We search 13 crystals that contain magnesium for one with a transverse speed of sound of 5.04 km/s, within 0.09 km/s, and calculate each candidate in turn with PBE in CP2K. The table below lists the volume per atom of each candidate from earlier calculations.

| candidate | structure | volume per atom (Å³) |
|---|---|---|
| Mg4SnN4 | P-43m | 13.8 |
| MgSnO3 | R-3 | 12.0 |
| Mg4TeSe2S | I-42m | 28.2 |
| MgSnN2 | R3m | 14.8 |
| MgTe2 | Pa-3 | 30.9 |
| MgTiO3 | cubic perovskite | 11.4 |
| MgAu | CsCl type | 18.2 |
| MgZr3 | Cu3Au type | 22.8 |
| Mg7Nb | Fm-3m | 21.7 |
| Mg6SiGe2 | Immm | 22.3 |
| Y4MgZnSe8 | F-43m | 28.1 |
| MgCuSb | half-Heusler | 21.0 |
| LaYMgOs | F-43m | 24.2 |

We choose candidates using a trend from earlier results for crystals that contain magnesium: where the volume per atom is larger, the transverse speed of sound is mostly lower.

1. Our first calculation, for MgZr3, yields 2.73 km/s.
2. We need a higher result, so we take MgSnO3, with a smaller volume per atom of 12.0 Å³. The calculation gives 3.73 km/s.
3. Since the value is too low, we try MgTiO3, which has a smaller volume per atom (11.4 Å³). It gives 5.05 km/s.

This crystal meets the target of 5.04 km/s, so the search ends after three runs.